Goal for MgZnO2 (P-4m2): find the biaxial strain in the (100) plane that gives a mean nearest-neighbour distance of 1.9750 Å, to within 0.0010 Å. Runs are done in VASP at the r2SCAN level. The available settings are -1.6, -0.8, 0, +0.8 and +1.6 %, and no others can be run.

First run at 0 %: 1.9677 Å. Current value too low. As stretching a crystal usually moves its atoms apart, +1.6 % is the setting to try now. It gives 1.9785 Å. The last two runs, joined by a straight line, put the target near +1.08 %. Next is +0.8 %, the nearest available, with 1.9729 Å. Between +0.8 % and +1.6 % the result passes 1.9750 Å, yet both miss the tolerance. There is no setting in between. Best available: +0.8 %, giving 1.9729 Å. By a straight line between the two, the target would be reached at roughly +1.10 %.

Below are the runs, in the order they were done.

| strain (%) | mean nearest-neighbour distance (Å) |
|---|---|
| 0 | 1.9677 |
| 1.6 | 1.9785 |
| 0.8 | 1.9729 |